Films that contain phosphorus selected by their electron affinity

We ask which of 11 films that contain phosphorus has an electron affinity of 4.50 eV, within 0.05 eV. The electron affinity is calculated with PBE in Quantum ESPRESSO 7.5, one candidate at a time.

The band gap of every candidate is already known from earlier calculations and is collected below.

| candidate | crystal structure | film | band gap (eV) |
|---|---|---|---|
| In4SbAsP2(010) | Cm | 10.9 Å | 0.716 |
| Al2Ga2AsP3(11-20) | R3m | 5.9 Å | 0.495 |
| Al2GaP3(11-20) | P3m1 | 5.8 Å | 0.506 |
| Ga4As3P(010) | Cm | 6.0 Å | 0.383 |
| Al3AsP2(010) | Imm2 | 5.9 Å | 0.228 |
| AlGaSbP(11-20) | – | 8 Å, Sb at the surface | 1.188 |
| AlGa2In2P5(11-20) | R3m | 8.0 Å | 1.409 |
| Ga2In2AsP3(11-20) | R3m | 6.1 Å | 0.573 |
| SrMgCdP2(0001) | – | 15 Å, Mg at the surface | 1.090 |
| Ga5Sb2As2P(100) | Imm2 | 6.3 Å | 0.351 |
| Ga2In3As3P2(11-20) | R3m | 6.3 Å | 0.600 |

Within films that contain phosphorus, earlier results link a larger band gap to a smaller electron affinity in most cases, which offers a guide for the search.

A first calculation on Ga5Sb2As2P(100) yields 4.58 eV. This is too high, so a crystal with a larger band gap is chosen next: Ga4As3P(010), with a band gap of 0.383 eV. It gives 4.72 eV. Contrary to the expected tendency, Ga4As3P(010) lies further from the target. The band gap alone does not decide the outcome, and we continue. Since the value is too high, we move to a crystal with a larger band gap, namely Al2GaP3(11-20) at 0.506 eV. Its result is 5.08 eV. For Al2GaP3(11-20), the value moved the wrong way despite its band gap, which shows that other factors play a part. The search goes on. Being above the target, this result leads us to Ga2In3As3P2(11-20), which has a larger band gap of 0.600 eV. The calculation returns 4.51 eV. The search thus ends with this crystal, which matches the target of 4.50 eV within the tolerance. In total it took four runs.